I search for the biaxial strain in the (010) plane at which the strain normal to the plane of AlNi (C2/m) comes to −1.572 %, accepting a deviation of 0.200 %. Each run is an LDA calculation in SIESTA. The settings available to me are -2, -1, +1 and +2 %, and nothing in between.

A first run at +1 % yields −0.918 %. +2 % is the next setting I try, because the value is too high and a crystal that is stretched in a plane usually gets thinner across it. It yields −1.708 %.

This satisfies the tolerance, so no further run is needed. For exactly −1.572 %, interpolation between my runs gives about +1.83 %.